A hunt through crystals of three elements for a given volume per atom

We look among 10 crystals of three elements for a volume per atom of 16.5 Å³, within 0.6 Å³. The volume per atom is computed for a single candidate at a time, using HSE06 in VASP 6.6.1. Here are the candidates with their mean atomic mass, which is already known.

| candidate | structure | mean atomic mass (u) |
|---|---|---|
| Li2HfF6 | P-31m | 34 |
| SiGeO4 | I-4 | 27 |
| MnCdTe2 | P-4m2 | 106 |
| SrSnO3 | Imma | 51 |
| SiSn3O8 | P3m1 | 43 |
| GaAgSe2 | P-4m2 | 84 |
| Sn2SO3 | R-3m | 53 |
| Be4SO3 | Imma | 15 |
| GeSnS4 | P222_1 | 53 |
| Ge2Bi2S5 | Cm | 80 |

The choice follows a trend seen in earlier results for crystals of three elements. In these crystals, the volume per atom mostly rises with the mean atomic mass. A higher mean atomic mass usually means a larger volume per atom.

We start with Li2HfF6. The result is 11.0 Å³. The result is below the target. We turn to a crystal with a higher mean atomic mass: Sn2SO3, at 53 u. Its result is 16.5 Å³. That is close enough to 16.5 Å³. The search among the crystals ends here.